This page records a search among 15 crystals of space group Pmc2_1 for a Debye temperature of 581.6 K (tolerance 20.0 K). Each candidate was calculated individually with PBEsol as implemented in VASP. For every candidate, the mean atomic mass is known beforehand and given below.

| candidate | mean atomic mass (u) |
|---|---|
| CoPtSi2 | 77.5 |
| GaAlSb2 | 85.1 |
| ZnBeS2 | 34.6 |
| NiPtSiGe | 88.6 |
| Na2SrCdSb2 | 81.6 |
| B2PN | 16.7 |
| MgZnO2 | 30.4 |
| SrCaH4 | 22.0 |
| AlGaPN | 35.4 |
| GaInAsN | 68.4 |
| Al2PN | 24.7 |
| PtIrSi2 | 110.9 |
| TiWO5 | 44.5 |
| PdPtSi2 | 89.4 |
| NiRuSi2 | 54.0 |

Among crystals of space group Pmc2_1, a higher mean atomic mass has in earlier results mostly gone together with a lower Debye temperature, and the search makes use of this.

The search begins with CoPtSi2, which gives 450.1 K. As the result falls short of the target, the search moves to a lower mean atomic mass. The next candidate, NiRuSi2 (54.0 u), yields 574.5 K. This is the crystal that was looked for, and the search concludes after two runs.